This search examines 11 crystals that contain selenium for a mean nearest-neighbour distance of 2.9689 Å, with a tolerance of 0.0200 Å. Each candidate is calculated individually with PBEsol, using Quantum ESPRESSO 7.5. The candidates are listed below together with their mean atomic mass, which is known beforehand.

```
candidate    structure  mean atomic mass (u)
Mn5CdSe         P4/mmm                    67
SrPb3Se4         Pm-3m                   128
Mg4TeSe3            Cm                    58
Cr2CdSe4        spinel                    76
ZnBeSe2          P-4m2                    58
MgPb4Te3Se2      I-4m2                   139
Cu2ZnSnSe4       I-42m                    78
Na6ZnSe4        P6_3mc                    47
Mg6TeSeS4         P3m1                    40
Pb5SeS4           R-3m                   124
MgPbSeS            R3m                    86
```

In earlier results for crystals that contain selenium, the crystals with a higher mean atomic mass mostly also have a larger mean nearest-neighbour distance. The search makes use of this.

The first candidate is Mg6TeSeS4, with a calculated mean nearest-neighbour distance of 2.4805 Å. The value is below the target. A higher mean atomic mass is therefore sought, and Pb5SeS4 (124 u) is calculated next, giving 2.9599 Å. This crystal therefore meets the target of 2.9689 Å, and the search concludes after two runs.